### How the band gap of HfS2 (CdI2 type) depends on share of Hf replaced by Zr: status of the search

The question for HfS2 (CdI2 type) is at which share of Hf replaced by Zr its band gap reaches 1.26 eV, within 0.01 eV. I am answering it with r2SCAN+rVV10 calculations in VASP 6.6.1. All structures were relaxed beforehand with r2SCAN+D3(BJ), and I kept them fixed for the calculations reported here. I have set up calculations at 0, 33.3, 66.7 and 100 % only. Settings between these values are not possible.

My first calculation was at 0 %. The result is 1.35 eV. Since the first value, taken at one end of the available settings, was too high, the remaining candidates all lie on a single side. Next comes 66.7 %, and it gives 1.20 eV. The linear estimate from the last two runs is about 40 %. At 33.3 %, the nearest setting I can use, the result is 1.26 eV. This is within the tolerance, so I stopped the search after three runs.

The runs described in this report are summarised below in the order they were made.

```
share replaced (%)	band gap (eV)
0	1.35
66.7	1.20
33.3	1.26
```